### Target band gap of YScGaN3 (P3m1): determination of the required biaxial strain in the (0001) plane

Sought is the biaxial strain in the (0001) plane at which YScGaN3 (P3m1) has a band gap of 1.863 eV, within 0.006 eV. Calculations with HSE06 in VASP are used. The calculations were based on structures previously relaxed with PBE. Only -3, -2, -1 and 0 % are supported as settings for new runs.

Starting at 0 %, the result is 1.897 eV. The opening run at the outermost setting gave too high a value. The search was accordingly continued on the only side left, with -2 %, for which 1.829 eV was obtained. A straight line through the last two runs reaches the target at about -1.0 %. The nearest available setting is -1 %, which gives 1.865 eV. The target of 1.863 eV is thus met within the tolerance, and the search is concluded after three runs.